For V (bcc), we ask which share of V replaced by Nb gives an entropy at 298 K of 35.73 J/(K·mol of atoms), with a tolerance of 0.30 J/(K·mol of atoms), and answer it with PBEsol runs in VASP. Runs can be performed at 0, 25, 50, 75 and 100 %, but not at any intermediate setting.

Starting at 25 %, we obtain 31.73 J/(K·mol of atoms).

That is below the target. A second run, at 50 %, gives 33.52 J/(K·mol of atoms) and shows the direction.

Drawing a straight line through the latest two points puts the target near 81 %. At 75 %, the closest setting, the result is 34.41 J/(K·mol of atoms).

Not far enough yet. Continuing to 100 % gives 35.57 J/(K·mol of atoms).

This lies within the tolerance, which completes the search.